Finding the share of Ge replaced by Si that gives Ge2SnN4 (Pm) the wanted lattice parameter b

Using r2SCAN in the unnamed code, I search for the share of Ge replaced by Si at which the lattice parameter b of Ge2SnN4 (Pm) equals 3.0605 Å, within 0.0070 Å. The settings at which I am able to carry out runs are 0, 25, 50, 75 and 100 %.

At 50 % the calculation gives 3.1230 Å. The value is too high. With only one run I cannot tell in which direction to move, so I try 25 % next and obtain 3.1590 Å.

The linear estimate from the last two runs puts the target at about 93 %. The nearest setting I can use is 100 %, and there I get 3.0627 Å. That meets the tolerance, and the search is complete.